Minimum direct gap across sheets that contain tin: looking for a match

Question for this entry: which of the 16 sheets that contain tin reaches a minimum direct gap of 1.726 eV (within 0.030 eV)? Each candidate gets its own PBE+D3(BJ) calculation in VASP 6.6.1.

Earlier calculations give the following mean nearest-neighbour distances for the candidates:

```
candidate                         form  mean nearest-neighbour distance (Å)
ZrSnN2Cl2                     2 layers                                2.316
SnSeS            turned 180°, S over S                                2.642
ZrSnSe3S                  single layer                                2.621
Pt2SnSe5S                 single layer                                2.502
CdSn5O6                   single layer                                2.189
ZnSn5O6                   single layer                                2.143
TiSn2S6                   single layer                                2.504
Pt3SnS8                       2 layers                                2.409
Pt2SnSe3S3                    2 layers                                2.450
ZrSn2S6                       2 layers                                2.567
SnPbO2                        4 layers                                2.280
Pt3SnSe6S2                    2 layers                                2.482
Pt2Sn2SeS7                    2 layers                                2.458
PtSn2Se5S                 single layer                                2.512
Zr2HfSnS8                 single layer                                2.541
ZnSnSe2     parallel, Se over a hollow                                2.565
```

Previous results for sheets that contain tin link a larger mean nearest-neighbour distance with a smaller minimum direct gap in most cases, and I choose the next candidate with that in mind.

The first candidate is PtSn2Se5S, and its minimum direct gap comes out as 1.546 eV.

Too low. I moved to Pt2SnSe3S3, whose mean nearest-neighbour distance is smaller (2.450 Å), and got 1.102 eV.

With Pt2SnSe3S3 the result got further from the target, so the mean nearest-neighbour distance alone does not decide it. To bring the value up I chose SnPbO2, whose mean nearest-neighbour distance of 2.280 Å is smaller. Its result is 1.720 eV.

That matches 1.726 eV within tolerance, so I have my crystal.